### Tuning the mean nearest-neighbour distance of In4AsP3 (Amm2) through the strain along [001] under uniaxial stress

For In4AsP3 (Amm2), where does the mean nearest-neighbour distance hit 2.5585 Å, to within 0.0005 Å, as we vary the strain along [001] under uniaxial stress? We find out with PBEsol in VASP. Now, runs can be done at -2, -1, 0, +1 and +2 %, but not at any other setting.

Beginning at 0 %, the result is 2.5562 Å.

What we have so far is too low. Physics helps here: stretching a crystal usually moves its atoms apart. Following that, the next setting is +1 %, and it gives 2.5588 Å.

So we have hit the target of 2.5585 Å within the tolerance, and it took two runs in total.

Exactly 2.5585 Å would come at about +0.88 %, interpolating between the runs.